Identifying, among films that contain aluminium, a crystal with a specified ionisation energy

To find a crystal with an ionisation energy of 6.192 eV, within 0.070 eV, among 14 films that contain aluminium, the candidates are calculated successively with HSE06@PBE in GPAW 26.7.0. These calculations start from structures that had already been relaxed with PBE.

Earlier calculations provide the band gap for every candidate, as given in the following table.

| candidate | crystal structure | film | band gap (eV) |
|---|---|---|---|
| Al2InN3(11-20) | P3m1 | 6.5 Å | 2.2 |
| Al2AsP(11-20) | P3m1 | 9.9 Å | 2.4 |
| LiAlS2(11-20) | R3m | 7.6 Å | 3.7 |
| NaAlAsI(110) | Fmmm | 5.9 Å | 1.4 |
| Al3B2P5(100) | Imm2 | 7.2 Å | 1.7 |
| GaAlN2(11-20) | R-3m | 8.9 Å | 1.4 |
| InAlN2(11-20) | P3m1 | 6.7 Å | 2.1 |
| AlBN2(11-20) | R3m | 8.6 Å | 3.8 |
| Al4GeO8(001) | C2/m | 15.2 Å | 3.6 |
| AlInS3(10-10) | R-3 | 3.7 Å | 3.0 |
| AlGa2As2P(100) | Imm2 | 8.0 Å | 1.8 |
| Al3Ga3Sb3As2P(10-10) | P31m | 6.3 Å | 0.9 |
| AlGa2As3(100) | Imm2 | 6.1 Å | 0.9 |
| GaAlP2(010) | Pmc2_1 | 20.2 Å | 2.1 |

In earlier results for films that contain aluminium, the band gap and the ionisation energy mostly rise together, those with a larger band gap having a higher ionisation energy. This serves as a guide to the choice.

For AlInS3(10-10), the first candidate, the calculation yields 7.123 eV.

This result is too high, so a crystal with a smaller band gap is taken next: AlGa2As2P(100), with a band gap of 1.8 eV. It gives 5.618 eV.

On a linear estimate, the target should be met at a band gap near 2.3 eV. Al2InN3(11-20), with a band gap of 2.2 eV, is the nearest of the remaining crystals and gives 6.172 eV.

With this value, the crystal meets the target of 6.192 eV and the search is complete after three runs.